For GeC (R-3m), we look for the strain along [0001] under uniaxial stress giving a volume per atom of 12.49 Å³, accepting results within 0.02 Å³. The calculations use PBEsol in VASP 6.6.1. The workflow supports runs at the following settings only: -1.2, 0, +1.2 and +2.4 %.

At 0 %, the initial run yields 12.24 Å³. At this point the result is too low. It is known that stretching a crystal usually gives it more volume, so the search moves to +1.2 %, obtaining 12.37 Å³. A linear estimate from the last two results puts the target at roughly +2.3 %, so the next run is at +2.4 %. It gives 12.50 Å³. As this falls within the tolerance, the search is complete after three runs.